The task is to pick from 16 crystals that contain phosphorus the one whose maximum zone-centre phonon frequency without LO shift is 208.8 cm⁻¹, to within 20.0 cm⁻¹. Each candidate in turn is calculated with PET-OMAD-S, using UPET.

The mean atomic mass is already known for each candidate.

| candidate | mean atomic mass (u) |
|---|---|
| MgHfP2 (R-3m) | 66.2 |
| Sc2Cd2P2C (P-6m2) | 55.5 |
| In5Sb2P3 (I-4m2) | 91.1 |
| TaNbAsP (Cm) | 94.9 |
| Na4TiP2O9 (Cmme) | 21.6 |
| InB3P4 (P-43m) | 33.9 |
| Sc5GaP6 (P4/mmm) | 40.0 |
| Ag2PbPBr (Cmmm) | 106.8 |
| Al4SbP3 (Amm2) | 40.3 |
| In4Sb3P (Cm) | 106.9 |
| K4PBr (R-3m) | 44.5 |
| SrMg2AsP (P4mm) | 48.4 |
| LaP (rock salt) | 84.9 |
| In4AsP3 (P-4m2) | 78.4 |
| Pb3SbP (Pmm2) | 154.9 |
| MgGeP2 (I-42d) | 39.7 |

Earlier results for crystals that contain phosphorus link the two properties: a higher mean atomic mass usually means a lower maximum zone-centre phonon frequency without LO shift. We use this to choose.

First comes SrMg2AsP, with a result of 387.4 cm⁻¹. Since the value is too high, the next candidate has a higher mean atomic mass. That is In4AsP3, with 78.4 u. Its result is 319.5 cm⁻¹. The value is too high. Next comes TaNbAsP, whose mean atomic mass is higher, at 94.9 u. It gives 394.9 cm⁻¹. TaNbAsP breaks the rule, since its result moved away from the target. The mean atomic mass alone does not decide. We continue. We need to come down, so we choose In4Sb3P, whose mean atomic mass is higher, at 106.9 u. This gives 279.2 cm⁻¹. We need to come down, so we choose Pb3SbP, whose mean atomic mass is higher, at 154.9 u. This gives 196.5 cm⁻¹. The target was 208.8 cm⁻¹, and this crystal meets it. We stop after five runs.